Goal: the biaxial strain in the (010) plane at which the volume per atom of TiWO4 (Cmmm) reaches 11.3 Å³, within 0.1 Å³. Calculations use r2SCAN in the unnamed plane-wave code. The choice is limited to 0, +1, +2 and +3 %. Runs at other settings are not possible.

First setting 0 %. The value comes out as 10.8 Å³. The result is too low. From physics, stretching a crystal usually gives it more volume. That points to +2 % as the next setting. +2 % gives 11.1 Å³. A straight line through the last two runs reaches the target at about +3.3 %. The nearest available setting is +3 %. It gives 11.3 Å³. This is close enough. The search is complete after three runs.